We seek the biaxial strain in the (110) plane at which AlBN2 (P-4m2) has a density of 3.403 g/cm³, within 0.007 g/cm³. The answer comes from PET-OMAD-S calculations in UPET 0.3.1. The available settings are -2, -1, 0, +1 and +2 %. No others can be used.

At -2 %, the first run yields 3.464 g/cm³. The current result is too high. Because stretching a crystal usually lowers its density, the search turned to -1 %, which gave 3.424 g/cm³. The value moved the right way but has not reached the target. We continue to +1 %. It yields 3.352 g/cm³. Drawing a straight line through the last two results gives about -0.4 %. The run at 0 %, the nearest setting, yields 3.387 g/cm³. Two neighbouring settings, -1 % and 0 %, bracket the target of 3.403 g/cm³. Their results both fall outside the tolerance. No other settings lie between them. The best is 0 %, with 3.387 g/cm³. Interpolating in a straight line gives about -0.4 %.